**Setting the volume per atom of AlGa2B3N6 (Amm2) by varying the pressure**

We seek the pressure at which AlGa2B3N6 (Amm2) has a volume per atom of 10.903 Å³. A deviation of 0.080 Å³ is accepted. The volume per atom is calculated with PET-MAD-S 1.6+D3(BJ), using UPET. Runs are possible at 0, 1.5, 3 and 6 GPa, and at no other setting.

The first run, at 0 GPa, gives 11.790 Å³. So far the result is too high. It is known that pressure lowers the volume per atom. The search therefore moves to 3 GPa. The value there is 10.850 Å³. The result is close enough to 10.903 Å³. The search is complete after two runs. An interpolation between the runs places the exact value of 10.903 Å³ at about 2.83 GPa.